Calculations with PBEsol in VASP are used to search 12 crystals of space group I4_1md for one whose density comes to 1.6 g/cm³, allowing a deviation of 0.3 g/cm³, with one candidate calculated at a time.

Already known for each candidate is the mean atomic mass, which the following table lists.

```
candidate	mean atomic mass (u)
Bi2Te3	160
NbN	53
TaAs	128
NbP	62
PtH4	40
IrSnO4	62
NbMnN	54
CaMgH4	11
RuSiO4	32
TaP	106
TaN	97
Ga2TeS2	66
```

Previous results for crystals of space group I4_1md suggest a common trend: where the mean atomic mass is higher, the density is mostly higher as well, and the search draws on this.

The first candidate is IrSnO4, and its density is calculated to be 9.1 g/cm³. The result is too high, so a candidate with a lower mean atomic mass is needed, and CaMgH4, at 11 u, gives 1.5 g/cm³. It follows that this is the crystal being looked for, found after two runs.